Calculations with PBEsol, performed in GPAW, are used to determine the biaxial strain in its plane at which the mean nearest-neighbour distance of VAlTe4 (single layer) equals 2.706 Å to within 0.001 Å. Within this study, a crystal can be evaluated at -1.6, -0.8, 0, +0.8 and +1.6 % only.

The first run, at −1.6 %, gives 2.702 Å.
The result up to this point is too low. Given that stretching a crystal usually moves its atoms apart, the setting −0.8 % is examined next. It gives 2.706 Å.
With this result inside the tolerance, the search is complete after two runs.